The question is which of 13 crystals of three elements has an elastic constant C33 of 152.6 GPa, to within 20.0 GPa. The elastic constant C33 is calculated for one candidate at a time with SevenNet-0 in SevenNet.

For each candidate, the mean nearest-neighbour distance from previous calculations is listed below.

| candidate | structure | mean nearest-neighbour distance (Å) |
|---|---|---|
| TiSiC2 | R3m | 1.94 |
| GaIn6Sb7 | R3m | 2.83 |
| Ta3Nb2N5 | P-6m2 | 2.23 |
| Hf4NbC5 | R-3m | 2.30 |
| GaIn6N7 | R3m | 2.14 |
| Fe2Co3Ni3 | P-4m2 | 2.50 |
| Li2PtC2 | P-3m1 | 1.86 |
| LuYSn6 | P4/mmm | 3.31 |
| CuAsF4 | R-3m | 2.21 |
| Ni4Si3Ge | R3 | 2.39 |
| KPbAs | P4_2/mmc | 2.99 |
| Ag2AuSn | P3m1 | 2.89 |
| Al2GaNi2 | P3m1 | 2.43 |

Among crystals of three elements, a larger mean nearest-neighbour distance has mostly gone with a lower elastic constant C33 in earlier results. The search uses this as a guide.

Starting with Al2GaNi2: 231.3 GPa. That is too high, so a crystal with a larger mean nearest-neighbour distance is next: Fe2Co3Ni3, whose mean nearest-neighbour distance is 2.50 Å. It gives 205.4 GPa. Too high. Moving to a larger mean nearest-neighbour distance, we try GaIn6Sb7 (2.83 Å), which gives 58.0 GPa. Stopping here. The target was 152.6 GPa, and the results together with the guiding rule put the mean nearest-neighbour distance between 2.50 Å and 2.83 Å. No candidate still to be tried falls within that window. The nearest we got was Fe2Co3Ni3's value of 205.4 GPa.